Among 12 films that contain gallium, the aim is an ionisation energy of 5.92 eV (tolerance 0.06 eV). Candidates are calculated one by one using WC in GPAW. The crystal structures were relaxed beforehand with PBEsol.

Earlier calculations give the band gap of each candidate:

| candidate | crystal structure | film | band gap (eV) |
|---|---|---|---|
| GaBSbAs(11-20) | R3m | 7.7 Å | 0.56 |
| GaPO4(100) | I-4 | 7.4 Å | 3.23 |
| GaInAsP(010) | Pm | 18.3 Å | 0.91 |
| Al2GaP3(100) | Imm2 | 3.9 Å | 2.10 |
| YGa2InN4(010) | – | 12 Å, Y at the surface | 0.76 |
| AlGaInP3(010) | Cm | 7.9 Å | 1.33 |
| AlGaPN(11-20) | P3m1 | 7.0 Å | 1.10 |
| GaInN2(010) | – | 12 Å, In at the surface | 0.56 |
| GaBSb2(11-20) | R3m | 8.0 Å | 0.37 |
| Al2GaIn2P5(010) | Cm | 7.9 Å | 1.36 |
| GaInS2(100) | Pmn2_1 | 9.4 Å | 1.28 |
| LiGaO2(11-20) | R-3m | 8.7 Å | 2.63 |

The choice of the next candidate follows a trend seen in earlier results for films that contain gallium: a larger band gap mostly accompanies a higher ionisation energy.

The search begins with AlGaInP3(010). Its calculated ionisation energy is 5.42 eV. Too low: the next candidate needs a larger band gap. Al2GaIn2P5(010), at 1.36 eV, yields 5.45 eV. Since the value lies below the target, we choose LiGaO2(11-20), a crystal with a larger band gap (2.63 eV). It returns 6.00 eV. Since the value lies above the target, we choose Al2GaP3(100), a crystal with a smaller band gap (2.10 eV). It returns 5.91 eV. No further candidates need to be examined, since this crystal meets the tolerance.